Setting the volume per atom of Sc5Al3N8 (R-3m) by variation of pressure

Calculations (PBEsol, VASP) are used to find at which pressure the volume per atom of Sc5Al3N8 (R-3m) equals 9.94 Å³, to within 0.02 Å³. No settings other than 0, 4, 8 and 12 GPa can be run.

Run 1, at 0 GPa: 10.12 Å³. The value so far is too high. Since pressure lowers the volume per atom, the next setting was taken on the side this indicates: 8 GPa, which gave 9.79 Å³. By a straight line through the two latest results, the target lies at about 4.4 GPa. The run at 4 GPa, nearest to it, gives 9.95 Å³. This falls within the tolerance, so no further settings were tried.